# CdCO (I2_12_12_1) and biaxial strain in the (001) plane: a step-by-step search for a wanted density

Our question is at what biaxial strain in the (001) plane the density of CdCO (I2_12_12_1) reaches 4.400 g/cm³, allowing a tolerance of 0.008 g/cm³. To answer it, we run calculations with PBEsol in VASP 6.6.1. Only 0, +1, +2 and +3 % are available as settings for the runs, and any answer must be chosen from among them.

The first run is made at 0 % and gives a value of 4.503 g/cm³. With a value that is too high, we can use what physics tells us to pick the next setting. In this case stretching a crystal usually lowers its density, which points toward +1 %, and that setting gives 4.451 g/cm³. A straight line through the last two runs reaches the target at about +2.0 %. The nearest setting available is +2 %, and it gives 4.401 g/cm³. The result lies within the tolerance, which means the search is finished. Reaching 4.400 g/cm³ took three runs.